The aim is to find the biaxial strain in the (100) plane at which CaCl2 (Pnnm) has a mean nearest-neighbour distance of 2.7255 Å (within 0.0010 Å), using PBEsol calculations carried out with Quantum ESPRESSO. Only the settings -2, -1, 0, +1 and +2 % were accessible in the calculations.

A value of 2.7000 Å is obtained in the first run, at -2 %. It is known that stretching a crystal usually moves its atoms apart. With the current value too low, -1 % is chosen next and yields 2.7071 Å. From a straight line through the two most recent results, the target should be met at roughly +1.6 %. At +2 %, the nearest available setting, the result is 2.7260 Å. The result meets the target of 2.7255 Å within the tolerance, which ends the search.